# The pressure that gives ZrHfSnO6 (P3m1) a chosen volume per atom

For ZrHfSnO6 (P3m1), the volume per atom depends on pressure. The aim is a value of 10.814 Å³, within 0.030 Å³. The calculations are done with PET-OMAD-S in UPET. The settings at which a calculation may be performed are restricted to 0, 5, 10 and 15 GPa.

At 15 GPa, the first run yields 10.213 Å³. So far the result was too low. It is known that pressure lowers the volume per atom. That pointed to 5 GPa as the next setting. The run gave 10.582 Å³. A straight line through the last two runs reaches the target at about -1.3 GPa. The nearest available setting is 0 GPa. It gives 10.798 Å³. This result is within the tolerance. In total the search used three runs.